# Defect formation energy across germanium vacancies: search for a target value

Among 13 germanium vacancies, we look for a defect formation energy of 9.2 eV, to within 0.3 eV, running LDA in GPAW for one candidate after another. Earlier calculations give the maximum shift of a host atom of each candidate:

\begin{tabular}{lrrr}
\hline
candidate & crystal structure & defect & max. shift of a host atom (Å) \\
\hline
Ge4SN4O & Cm & Ge vacancy (4-fold site), cell of 29 atoms & 0.25 \\
Ge3C & P3m1 & Ge vacancy (next to 1 C), cell of 35 atoms & 0.53 \\
Nb3Ge & Pm-3n & Ge vacancy, cell of 31 atoms & 0.02 \\
SiGe10Sn & Pm & Ge vacancy (site 7 of 10), cell of 23 atoms & 1.69 \\
Si7Ge & R3m & Ge vacancy, cell of 31 atoms & 0.28 \\
Si3Ge4Sn & P-43m & Ge vacancy, cell of 31 atoms & 1.48 \\
V3Ge & Pm-3n & Ge vacancy, cell of 31 atoms & 0.03 \\
Si2Ge3C & P3m1 & Ge vacancy (next to 3 Ge and 1 Si), cell of 23 atoms & 0.41 \\
Si11Ge & P3m1 & Ge vacancy, cell of 47 atoms & 0.41 \\
Si5Ge3 & Cm & Ge vacancy (next to 1 Ge and 3 Si), cell of 31 atoms & 0.63 \\
Si5Ge & C2/m & Ge vacancy, cell of 35 atoms & 0.31 \\
Si7Ge6C & Cm & Ge vacancy (site 2 of 6), cell of 27 atoms & 2.01 \\
Si2Ge & P3m1 & Ge vacancy (next to 4 Ge), cell of 35 atoms & 0.50 \\
\hline
\end{tabular}

Earlier results for germanium vacancies show that those with a larger maximum shift of a host atom mostly have a lower defect formation energy. This guides the choice.

With the Ge vacancy in Ge4SN4O as the starting point, the result is 10.6 eV. With the value too high, the Ge vacancy in Ge3C is tried next for its larger maximum shift of a host atom of 0.53 Å. Result: −0.6 eV. Drawing a straight line through the last two points suggests a maximum shift of a host atom of roughly 0.29 Å, so the Ge vacancy in Si7Ge (0.28 Å) is next. It gives 3.2 eV. After three runs, the search ends with no crystal found. The rule behind the search, together with the results obtained, places the wanted maximum shift of a host atom between 0.25 Å and 0.28 Å. None of the remaining untried candidates lies there. Closest: the Ge vacancy in Ge4SN4O, with 10.6 eV.